For SiO2 (P4_12_12), the biaxial strain in the (110) plane is sought at which the minimum direct gap equals 5.64 eV to within 0.01 eV. The calculations employ optB86b-vdW and were run in VASP. Structural relaxation had been carried out in advance with LDA, and the resulting geometries were used as given. Runs are possible at 0, +1, +2 and +3 % and at no other settings.

The initial run was made at +1 % and produced 5.69 eV. The value exceeds the target, but from one run it cannot be told which way to go. A second calculation at +2 % was carried out for this reason and yielded 5.64 eV. The result is within the tolerance, so no further runs are required.